### Matching a target band gap within crystals that contain hafnium

The task is to find, among 11 crystals that contain hafnium, one with a band gap of 1.469 eV ± 0.090 eV. The candidates are calculated one after another with LDA in Quantum ESPRESSO 7.5. Before these calculations, the structures had been relaxed with a different method, r2SCAN.

For all candidates the mean atomic mass is known in advance:

| candidate | structure | mean atomic mass (u) |
|---|---|---|
| HfPd3 | Cu3Au type | 124 |
| Hf3W3C5 | Cm | 104 |
| Hf2N2O | P2/c | 80 |
| ZrHfTi2Si8 | Cm | 49 |
| ZrHf3O8 | P-42m | 63 |
| SrHfAl2O6 | P4/mmm | 42 |
| HfTi3Se8 | C2/m | 79 |
| Ba3HfSn2S9 | Cmmm | 74 |
| HfGe4SnO8 | P2/m | 51 |
| HfSiGeSnO8 | Cmm2 | 44 |
| Hf3VO8 | Cm | 60 |

For crystals that contain hafnium, earlier results suggest that a higher mean atomic mass usually comes with a smaller band gap, so the choice follows that trend. The calculation for HfPd3, the first candidate, gives a band gap of 0.000 eV. The value is too low. Moving to a lower mean atomic mass, we calculate Hf3W3C5, whose mean atomic mass is 104 u, and obtain 0.000 eV. Since the value falls short of the target, we turn to a crystal with a lower mean atomic mass, HfTi3Se8 (79 u). Its result is 0.000 eV. A candidate with a lower mean atomic mass should bring the value up. The next one is HfGe4SnO8, whose mean atomic mass is 51 u, and it gives 1.487 eV. This crystal is the one sought, and the search ends.